At what thickness of a film with (001) faces does the band gap of SiGeN2O (P2_1) come to 2.81 eV, within 0.01 eV? Calculations with LDA in CP2K provide the answer. All structures had first been relaxed using PBEsol. Only a fixed set of settings could be run, namely 4.8, 9.6, 14.4 and 19.2 Å.

The first run, at 4.8 Å, gave 2.55 eV.

Since the first result, taken at the outermost setting, was too low, only one direction was left to explore. The next run used 9.6 Å and returned 2.73 eV.

The change was in the right direction but too small. A run at 14.4 Å gave 2.81 eV.

This is within the tolerance, so the search ended there after three runs.